**Finding the biaxial strain in the (100) plane that gives BaCaMg2Zn2 (Amm2) the wanted density**

For BaCaMg2Zn2 (Amm2), we look for the biaxial strain in the (100) plane at which the density comes to 3.68 g/cm³, allowing 0.01 g/cm³ either way. We use MACE-MPA-0 in MACE for each calculation. For this question, the runs are limited to -1, 0, +1 and +2 %. Other settings cannot be computed here.

The calculation at 0 % comes first and gives 3.74 g/cm³. So far the value is too high. Here some physics helps: stretching a crystal usually lowers its density. Following that, we try +1 % and get 3.70 g/cm³. The last step went the right way but not far enough, so we go further, to +2 %. This gives 3.65 g/cm³. So the search ends without a match. The target, 3.68 g/cm³, lies between the results of the neighbouring settings +1 % and +2 %, and neither is close enough. Of the two, +1 % comes closest with 3.70 g/cm³. If we join the two results with a straight line, it crosses the target at about +1.4 %.